**Search for the pressure at which K4PbO4 (P-1) reaches a given lattice parameter c**

Goal: a lattice parameter c of 9.8395 Å for K4PbO4 (P-1), within 0.0090 Å, by varying the pressure. All runs use r2SCAN in VASP. Each run must use one of the following settings: 0, 0.5, 1 and 1.5 GPa.

Run 1 at 1 GPa: 9.7829 Å. The value is too low, and pressure usually shortens the lattice parameters. The next setting is therefore 0 GPa, with a result of 9.8984 Å. The last two runs give a linear estimate of about 0.51 GPa, so the next run is at 0.5 GPa, the nearest available setting. It gives 9.8385 Å. That is close enough to 9.8395 Å, and no further runs are made.